For La (hcp), the task is to locate the biaxial strain in the (0001) plane that gives a density of 6.249 g/cm³, with a tolerance of 0.010 g/cm³. The runs are done with revPBE+D3(BJ) in CP2K. The calculations can only be run at the following settings: -1.6, -0.8, 0, +0.8 and +1.6 %.

The search begins at 0 %, where the value is 6.312 g/cm³. As stretching a crystal usually lowers its density, and the present value is too high, the search moves towards +1.6 %. With this setting we obtain 6.183 g/cm³. From a straight line through the two latest points, the target should lie near +0.78 %. The closest setting available, +0.8 %, yields 6.245 g/cm³. With this value inside the tolerance, the search is complete after three runs.

All of the runs discussed so far are collected in the following table in the order they were carried out.

\begin{tabular}{lr}
\hline
strain (\%) & density (g/cm³) \\
\hline
0 & 6.312 \\
1.6 & 6.183 \\
0.8 & 6.245 \\
\hline
\end{tabular}